# Effect of biaxial strain in the (0001) plane on the density of Al2O3 (R-3c), with a target value in view

At which biaxial strain in the (0001) plane does the density of Al2O3 (R-3c) reach 3.910 g/cm³, within 0.007 g/cm³? I answer this with PBEsol calculations in VASP 6.6.1. Runs are available at -0.75, 0, +0.75 and +1.5 % and at no other settings.

I start at 0 % and obtain 3.954 g/cm³. So far the result is too high. Because stretching a crystal usually lowers its density, the next run used +0.75 %. It gives 3.910 g/cm³. This result lies within the tolerance of the target, and I stop after two runs.